# Selection among crystals that contain germanium by effective electron mass

This section searches 11 crystals that contain germanium for an effective electron mass of 0.427 mₑ within 0.020 mₑ, calculating one candidate at a time with rev-vdW-DF2 in CP2K. Structural relaxation preceded the calculations and was carried out with PBEsol. For each candidate, the table below gives the band gap obtained in previous calculations.

```
candidate         band gap (eV)
HfGeO4 (I4_1/a)            4.26
Si5GeN8 (Pm)               4.15
In2Ge2O7 (C2/m)            1.96
Si3GeO8 (R-3)              2.79
Si2GeO6 (C2)               4.72
Si2GeN4 (P2_1/m)           3.66
ZrSi4GeN8 (Pm)             2.52
Mg2GeO4 (spinel)           3.38
GeSn5N8 (Pm)               0.43
MgGeN2 (R-3m)              2.36
Si3GeO8 (Cmmm)             3.84
```

For crystals that contain germanium, previous calculations indicate that the effective electron mass is mostly larger where the band gap is larger. The candidates are selected on this basis.

1. Starting with In2Ge2O7, one obtains 0.234 mₑ.
2. The value lies below the target. Choosing a larger band gap, the next candidate is Mg2GeO4 at 3.38 eV, giving 0.327 mₑ.
3. Too low a result calls for a larger band gap. The candidate Si5GeN8, at 4.15 eV, gives 0.514 mₑ.
4. By a linear estimate, the target corresponds to a band gap of about 3.79 eV. The candidate nearest to this, Si3GeO8 (Cmmm) at 3.84 eV, yields 0.414 mₑ.

The crystal sought has thereby been found, after four runs in total.